The question was which of 14 films that contain indium has a surface energy of 1.00 J/m², within 0.02 J/m². The surface energy had to be calculated with PET-OMAD-S in UPET for one candidate at a time.

From earlier calculations, the mean nearest-neighbour distance of every candidate is already known. The values are as follows.

| candidate | crystal structure | film | mean nearest-neighbour distance (Å) |
|---|---|---|---|
| GaInP2(110) | Pmn2_1 | 7.1 Å | 2.42 |
| AlGa2InS6(010) | Cm | 7.4 Å | 2.26 |
| In2AsP(11-20) | R3m | 4.3 Å | 2.53 |
| In3Sb2P(100) | I-4m2 | 9.1 Å | 2.68 |
| AlInSbAs(11-20) | P3m1 | 6.5 Å | 2.54 |
| InCuTe2(010) | C2/m | 8.3 Å | 2.70 |
| InAuSn(10-11) | R-3m | 8.0 Å | 2.74 |
| YScInN3(11-20) | P3m1 | 8.4 Å | 2.18 |
| AlIn2Sb2As(11-20) | P3m1 | 6.6 Å | 2.65 |
| GaIn2AsP2(010) | Imm2 | 6.2 Å | 2.48 |
| InBi(001) | P4/nmm | 9.7 Å | 3.05 |
| In5Sb2P3(100) | I-4m2 | 8.7 Å | 2.59 |
| KGa2In2(100) | I4/mmm | 4.6 Å | 2.79 |
| Al3InBAs5(11-20) | R3m | 7.9 Å | 2.35 |

For films that contain indium, earlier results indicate that the surface energy is mostly lower where the mean nearest-neighbour distance is larger. The choice of candidates followed this.

For InCuTe2(010), the first candidate, the result was 0.44 J/m². To bring the value up, the next crystal needed a smaller mean nearest-neighbour distance. I took GaInP2(110), with 2.42 Å, and the result was 0.99 J/m². This is the crystal I was looking for, so the search ends here.